Worked example: searching crystals that contain zinc for a given band gap

Suppose a band gap of 1.735 eV is required, within 0.060 eV. Which of 12 crystals that contain zinc provides it? We calculate candidates one at a time, using SIESTA with PBE. Here are the candidates together with their mean nearest-neighbour distance, taken from earlier calculations.

```
candidate          mean nearest-neighbour distance (Å)
Zn4Te3S (P-43m)                                   2.50
ZnAu (NiAs type)                                  2.69
Zn4CdS5 (R3m)                                     2.36
Zn5Cd3S8 (P3m1)                                   2.40
MnZnAlCu (P4mm)                                   2.58
Zn3W (Cu3Au type)                                 2.72
MgZn2 (C2/m)                                      2.73
Ti2ZnNiO6 (R3)                                    1.91
Mg2Zn5CdO8 (R3m)                                  2.01
MnZnSe2 (R3m)                                     2.52
MgZnCd2O4 (P3m1)                                  2.07
MgZn (C2/m)                                       2.77
```

Here we rely on earlier results for crystals that contain zinc, in which a larger mean nearest-neighbour distance mostly goes together with a smaller band gap.

We begin with Zn5Cd3S8 and obtain 1.409 eV. As the value falls short of the target, the next candidate should have a smaller mean nearest-neighbour distance. This is Zn4CdS5, at 2.36 Å, which gives 1.723 eV. This is the crystal we were looking for, so the search ends.